Which biaxial strain in the (001) plane gives Al5InP6 (C222) a volume per atom of 20.538 Å³, within 0.020 Å³? Runs with PET-MAD-S 1.6+D3(BJ) in UPET 0.3.1 are carried out until this is settled. Runs are available at -2.25, -1.5, -0.75 and 0 % and at no other settings.

At 0 %, the calculation yields 21.010 Å³. The value obtained so far is too high. Since stretching a crystal usually gives it more volume, the next run uses −1.5 %, which gives 20.695 Å³. According to a straight line through the last two points, the target lies at roughly −2.25 %. At −2.25 %, the nearest available setting, the value is 20.528 Å³. This agrees with the target of 20.538 Å³ within the tolerance, which concludes the search after three runs.